Finding the biaxial strain in the (001) plane at which BaAsF (Cmcm) attains a chosen strain normal to the plane

Using HSE06 in the unnamed code, I searched for the biaxial strain in the (001) plane at which the calculated strain normal to the plane of BaAsF (Cmcm) equals -0.38 % to within 0.05 %. Calculations can be carried out only at the following settings: -2, -1, +1 and +2 %.

I began at +1 % and obtained -0.29 %.

Given that a crystal that is stretched in a plane usually gets thinner across it, and that the value so far was too high, the appropriate next setting was +2 %. At this setting I found -0.56 %. For the adjacent settings +1 % and +2 %, the results enclose -0.38 % but remain outside the tolerance. I found the closest agreement for +1 %, with -0.29 %. Linear interpolation between +1 % and +2 % suggests that the target corresponds to about +1.3 %.